A target maximum zone-centre vibration frequency of 476.0 cm⁻¹ for GaCuS2 (R-3m), within 4.0 cm⁻¹, is approached by varying the share of Ga replaced by Al, with each run computed using PBEsol in the unnamed plane-wave code. Runs could be performed at 0, 33.3, 66.7 and 100 % only.

At 0 %, a value of 435.0 cm⁻¹ is obtained. The value from the first run at an extreme setting was found to be too low, which left settings on one side only. 33.3 % was taken next and gave 449.2 cm⁻¹.

The target is estimated at roughly 96 % by a straight line through the last two points. The calculation is performed at the nearest available setting, 100 %, giving 484.2 cm⁻¹. A setting between 33.3 % and 100 %, where the target is bracketed, is tried next: at 66.7 %, 465.3 cm⁻¹ is obtained. No setting meets the tolerance. The neighbouring settings 66.7 % and 100 % give results either side of the target of 476.0 cm⁻¹, but neither lies close enough. The nearer is 100 %, with 484.2 cm⁻¹, and a straight line between the two results reaches 476.0 cm⁻¹ at about 86 %.